**Among crystals of three elements, one crystal with the wanted transverse speed of sound**

Calculations with PBEsol in the unnamed plane-wave code are used to identify which of 10 crystals of three elements reaches a transverse speed of sound of 1.7 km/s, within 0.1 km/s. The candidates are treated one at a time. Earlier calculations provide the mean nearest-neighbour distance of each candidate, as listed below.

```
candidate  structure  mean nearest-neighbour distance (Å)
Al3InN4        P-43m                               1.9390
ZrTi3N2         Amm2                               2.0945
PtIrW2          Pmm2                               2.7283
Ti3AlC         Pm-3m                               2.2418
CsCd4P3         R-3m                               2.7081
CsInS2        I4/mcm                               2.7370
Ga2In5N7         R3m                               2.0690
Y2GaN3          P3m1                               2.0956
Pd3PtSe8         R-3                               2.5371
Lu3YO6            R3                               2.1777
```

Among crystals of three elements, previous calculations indicate that a larger mean nearest-neighbour distance usually goes with a lower transverse speed of sound. This trend informs which candidate to examine next.

The first candidate is CsCd4P3, whose transverse speed of sound comes out as 2.0 km/s. The last result lies above the target, which points to a crystal with a larger mean nearest-neighbour distance. CsInS2, at 2.7370 Å, produces 1.7 km/s. This crystal fulfils the requirement, and no further candidates need to be examined.